We want to find, among 13 indium-doped crystals, one whose change in volume per atom is 0.5 % to within 0.1 %. Each candidate is calculated in turn with PBEsol in the unnamed plane-wave code.

For each candidate, the distance to the site's neighbours is known from earlier work, and the table below summarises it.

| candidate | crystal structure | defect | mean distance to neighbours (Å) |
|---|---|---|---|
| RhSn2 | I4/mcm | In-doped, cell of 24 atoms | 3.2098 |
| Mg5ZnO6 | Amm2 | In-doped, cell of 48 atoms | 2.1479 |
| W4Si7Ge | Amm2 | In-doped, cell of 36 atoms | 2.7049 |
| SiGe | zinc blende | In-doped, cell of 54 atoms | 2.5458 |
| ScZn3AlO6 | R3m | In-doped, cell of 44 atoms | 2.0997 |
| Zn7TeSe2S4 | R3m | In-doped, cell of 42 atoms | 2.6740 |
| ZnCdHgTe3 | P3m1 | In-doped, −2.4% biaxial strain in the (0001) plane, cell of 24 atoms | 2.8226 |
| SrCu2SiS4 | I-42m | In-doped, cell of 32 atoms | 2.4157 |
| CdPb3Te4 | R-3m | In-doped, cell of 32 atoms | 3.0959 |
| GaAgTe2 | I-42d | In-doped, cell of 32 atoms | 2.7905 |
| ZnSiP2 | I-42d | In-doped, cell of 32 atoms | 2.4894 |
| AlRu | CsCl type | In-doped, cell of 32 atoms | 2.7399 |
| MgMoO4 | C2/m | In-doped, cell of 24 atoms | 2.1502 |

The choice is guided by a pattern seen in earlier results for indium-doped crystals: a larger distance to the site's neighbours mostly comes with a smaller change in volume per atom.

A first calculation for In-doped Zn7TeSe2S4 gives a change in volume per atom of 2.1 %. Because the result is too high, we choose In-doped RhSn2 next, whose distance to the site's neighbours of 3.2098 Å is larger. Its value is −0.1 %. A linear estimate based on the last two results points to a distance to the site's neighbours of about 3.0637 Å. Among the candidates still open, In-doped CdPb3Te4 (3.0959 Å) is nearest, giving 0.5 %. This is the crystal we were looking for, so the search ends here, after three runs.